The question was which of 10 crystals of four elements had an elastic constant C13 of 24.61 GPa, within 3.00 GPa. The elastic constant C13 was calculated for one candidate at a time with PET-OMat-S in UPET. The table below lists the volume per atom of the candidates, as obtained in earlier calculations.

| candidate | structure | volume per atom (Å³) |
|---|---|---|
| Sr6SbPN2 | P4/mmm | 27.363 |
| MgCd5Te4Se2 | P3m1 | 33.831 |
| SrNiAgAs2 | I-4m2 | 20.088 |
| Li4InAuPb2 | R-3m | 19.442 |
| CoNi4AgSn2 | R3m | 14.015 |
| Ge2SnTe2Se | P3m1 | 28.517 |
| FeNi2TeO6 | R3 | 11.017 |
| NaZnCuTe2 | P-4m2 | 26.312 |
| VAl2BiO6 | R3 | 10.623 |
| TiNb2CN2 | I4/mmm | 10.888 |

For crystals of four elements, a larger volume per atom had mostly coincided with a lower elastic constant C13 in earlier results, so candidates were selected with this in mind.

First, FeNi2TeO6 was calculated, with a result of 92.01 GPa.

To bring the value down, the search moved to a larger volume per atom: NaZnCuTe2, with 26.312 Å³, gave 27.08 GPa.

This crystal met the target within the tolerance, which concluded the search after two runs.